I looked for the strain along [111] under uniaxial stress at which the density of Ba2ZrMoO6 (Fm-3m) reaches 6.95 g/cm³, within 0.01 g/cm³, by calculating it with LDA in SIESTA. Only -3.6, -2.4, -1.2 and 0 % can be used as settings.

I started at -1.2 %, which gives 6.92 g/cm³. I found the value to be too low. As stretching a crystal usually lowers its density, the next setting to try was -3.6 %, and it gave 6.99 g/cm³. Drawing a straight line through the two most recent results puts the target at roughly -2.2 %. The nearest setting I can use is -2.4 %. It gives 6.95 g/cm³. The value is within the tolerance, so the search was complete after three runs.